This search goes through 14 crystals that contain hafnium, one at a time, until one shows a shear modulus of 153.1 GPa within 5.0 GPa. Method: PET-MAD-S 1.6 in UPET 0.3.1. Each candidate and its mean nearest-neighbour distance, computed earlier:

```
candidate            mean nearest-neighbour distance (Å)
HfTiZn2Cu4Se8 (C2)                                 2.426
ZrHfGe2O8 (I-4)                                    1.832
HfTaAl4 (F-43m)                                    2.723
Hf3PtS8 (R-3m)                                     2.478
Hf2Ta3C5 (C2/m)                                    2.242
HfTi3P3C (R3m)                                     2.408
Hf4TeSe2S5 (Cm)                                    2.595
Hf4SeS7 (R3m)                                      2.559
Ca4Zr3HfTe12 (P-1)                                 2.942
ZrHfSi2 (Pmn2_1)                                   2.572
HfWSiGeO8 (P-1)                                    1.842
Zr3HfIn6Au6 (I-42m)                                2.998
HfTi3C4 (P4/mmm)                                   2.161
BaHfBiP (R3m)                                      2.903
```

Among crystals that contain hafnium, a larger mean nearest-neighbour distance has mostly gone with a lower shear modulus in earlier results, so that guides which candidate to try.

ZrHfSi2 is calculated first and gives 89.8 GPa. To raise the result, the next crystal has a smaller mean nearest-neighbour distance: HfTi3C4, at 2.161 Å. Its calculation gives 174.4 GPa. A linear estimate from the last two results points to a mean nearest-neighbour distance near 2.264 Å. The closest remaining candidate is Hf2Ta3C5, at 2.242 Å, which gives 148.9 GPa. This is the crystal sought, and the search ends.